The Debye temperature of crystals of space group I4_1md: a search for a set value

Here we have 9 crystals of space group I4_1md. We want one whose Debye temperature is 516 K, give or take 8 K. The runs use SevenNet-l3i5 in SevenNet, one candidate at a time.

The known values of the mean atomic mass are these:

```
candidate  mean atomic mass (u)
TiMoN                      52.6
HfNbO4                     55.9
GaIrO4                     54.3
LaIrGe                    134.6
NbN                        53.5
AlIrO4                     47.2
HfVO4                      48.9
HfGeO4                     52.5
InIrO4                     61.8
```

We choose the next candidate with a rule from earlier results. For crystals of space group I4_1md, the Debye temperature is mostly lower when the mean atomic mass is higher.

We begin with HfNbO4 and obtain 441 K.

This is too low. So we pick a crystal with a lower mean atomic mass: AlIrO4, with 47.2 u. It gives 567 K.

A linear estimate through the two most recent results gives a mean atomic mass of about 50.7 u. Of the candidates still available, HfGeO4 lies nearest at 52.5 u, and its result is 522 K.

It is within the tolerance, so the search ends with this crystal.